Out of 12 crystals of two elements, we want the one with a maximum zone-centre phonon frequency without LO shift of 294.17 cm⁻¹, within 30.00 cm⁻¹. Calculations use r2SCAN in VASP and treat one candidate at a time. The table below lists the mean nearest-neighbour distance for each candidate, taken from earlier calculations.

| candidate | structure | mean nearest-neighbour distance (Å) |
|---|---|---|
| TiBi | NiAs type | 2.89 |
| HgSe | zinc blende | 2.68 |
| CaPb3 | Cu3Au type | 3.48 |
| Au3Sn | Fm-3m | 2.93 |
| ThSn3 | Cu3Au type | 3.35 |
| Ir3Pb | Cu3Au type | 2.84 |
| MgHf | Cmcm | 2.90 |
| TaAl | P4/mmm | 2.82 |
| KN3 | R-3m | 1.60 |
| SiC | zinc blende | 1.89 |
| WSi2 | P4/mmm | 2.42 |
| SmCd | CsCl type | 3.36 |

Previous results for crystals of two elements indicate that the maximum zone-centre phonon frequency without LO shift is mostly lower when the mean nearest-neighbour distance is larger. That helps us choose among the candidates. The first candidate is TiBi, and its maximum zone-centre phonon frequency without LO shift comes out as 221.40 cm⁻¹. With the value too low, the next choice is TaAl, which has a smaller mean nearest-neighbour distance of 2.82 Å and gives 311.36 cm⁻¹. This crystal matches the target of 294.17 cm⁻¹, and the search ends after two runs.